The task is to find the biaxial strain in the (111) plane at which the mean nearest-neighbour distance of SiGe3C4 (P-43m) reaches 1.927 Å, within 0.003 Å. This is answered by calculations with PBEsol in VASP 6.6.1. Calculations can be carried out only at the following settings: -3, -1.5, 0, +1.5 and +3 %.

A first run is made at -3 %. It gives 1.890 Å. With the value too low, the choice of the next setting follows from physics: stretching a crystal usually moves its atoms apart. The run at -1.5 % gives 1.909 Å.

The straight line through the two most recent results meets the target at roughly -0.1 %. At 0 %, the nearest setting available, the result is 1.928 Å. The result agrees with the target of 1.927 Å within the tolerance, so the search is complete after three runs.